The search looks among 14 crystals that contain tin for one with a mean nearest-neighbour distance of 3.15 Å, within 0.04 Å. Candidates are calculated one by one with MACE-MPA-0 in MACE 0.3.16. Below, each candidate is listed with its known mean atomic mass.

```
candidate         structure  mean atomic mass (u)
In2CdSnO6             P-6m2                    56
GeSn3O8                  P3                    46
HfSi2SnO8              Immm                    40
MgSnP2                I-42d                    51
Cu7Ag2Sn3              P3m1                    85
Zn4SnO5                Imm2                    46
TiSn3O8                 R-3                    44
TiSnO3     cubic perovskite                    43
Si3Ge2Sn               P3m1                    58
Zr5Sn3             P6_3/mcm                   102
Ge3SnO8                Pmmm                    39
Zr2HfSnO8              Pmm2                    51
Sn5Te4               I4/mmm                   123
NiPdSn8                C222                   111
```

Earlier results for crystals that contain tin show that those with a higher mean atomic mass mostly have a larger mean nearest-neighbour distance. This trend guided the choice of candidates.

A first calculation for NiPdSn8 yields 2.74 Å.

Too low, so the search moves to a higher mean atomic mass. Sn5Te4, with 123 u, gives 3.16 Å.

This crystal meets the target of 3.15 Å, so the search stops here.